This entry searches for the share of As replaced by P at which the effective hole mass of GaInAs2 (Amm2) is 0.159 mₑ, allowing 0.007 mₑ. r2SCAN calculations in VASP supply the values. The calculations can be set up at 0, 12.5, 62.5, 87.5 and 100 %, and at no other settings.

First run: at 100 %, the value is 0.209 mₑ. The starting point was the extreme setting, and the value it produced was too high. Because no setting lies further out, the remaining candidates are all on one side. Running 62.5 % gives 0.158 mₑ. This meets the target of 0.159 mₑ within the tolerance, which ends the search.